This entry searches 14 crystals that contain aluminium for an effective hole mass of 1.303 mₑ within 0.040 mₑ, calculating one candidate at a time by PBEsol in the unnamed code. I list the band gap of each candidate as found in earlier calculations.

| candidate | structure | band gap (eV) |
|---|---|---|
| Al5AsP4 | Imm2 | 1.3 |
| Al6GaBP8 | F-43m | 1.0 |
| Sc2AlBiO6 | P-6m2 | 1.8 |
| Al4GaSb5 | R3m | 0.6 |
| Al6Sb3As2P | P3m1 | 0.4 |
| GaAlSb2 | I-42d | 0.7 |
| Al3Ga2AsP4 | R3m | 1.3 |
| Al7As6P | R3 | 1.3 |
| Sr3Al2O6 | I4/mmm | 2.1 |
| Al4AsP3 | Amm2 | 1.2 |
| ScAl2GaO6 | I-42m | 2.2 |
| AlInP2 | Pmc2_1 | 1.4 |
| Al2SbAs | Pmn2_1 | 0.8 |
| Al3Ga4InAs8 | Pm | 0.6 |

The choice is guided by a trend seen earlier for crystals that contain aluminium. Where the band gap is larger, the effective hole mass is mostly larger as well. Al3Ga4InAs8 comes first and gives 0.119 mₑ. Since the result lies below the target, I choose a candidate with a larger band gap. It is ScAl2GaO6 (2.2 eV), and the result is 1.330 mₑ. This is the crystal I was looking for.